The aim is to find, among 10 crystals that contain phosphorus, a crystal with a volume per atom of 23.7 Å³, allowing 0.5 Å³. Calculations with PBE+D3(BJ) in VASP 6.6.1 are done for one candidate after another. We start from the mean atomic mass of the candidates, which is known and listed here.

| candidate | structure | mean atomic mass (u) |
|---|---|---|
| VInP2Br2 | P-6m2 | 64.59 |
| AuSbPI | P3m1 | 119.15 |
| BP | zinc blende | 20.89 |
| AsP | R3m | 52.95 |
| Al2AsPO8 | P222 | 23.99 |
| AlGa3B4P4N4 | P-6m2 | 28.71 |
| AlB5P2N4 | Amm2 | 16.58 |
| Al4B4As3PN4 | P-6m2 | 28.93 |
| MoPBr | P6_3mc | 68.94 |
| InSbPN | P3m1 | 70.39 |

Earlier results for crystals that contain phosphorus show that those with a higher mean atomic mass mostly have a larger volume per atom. This trend guides the choice among the candidates.

For Al2AsPO8, the first candidate, the calculated volume per atom is 14.6 Å³. Since the value is too low, we move to a crystal with a higher mean atomic mass, namely InSbPN at 70.39 u. Its result is 22.5 Å³. This is too low, so a crystal with a higher mean atomic mass is chosen next: AuSbPI, with a mean atomic mass of 119.15 u. It gives 27.6 Å³. Taken together, the results so far and the rule that guided the search place the wanted crystal at a mean atomic mass between 70.39 u and 119.15 u. None of the untried candidates falls in that range, so the search ends here without a match. The closest result came from InSbPN, with 22.5 Å³.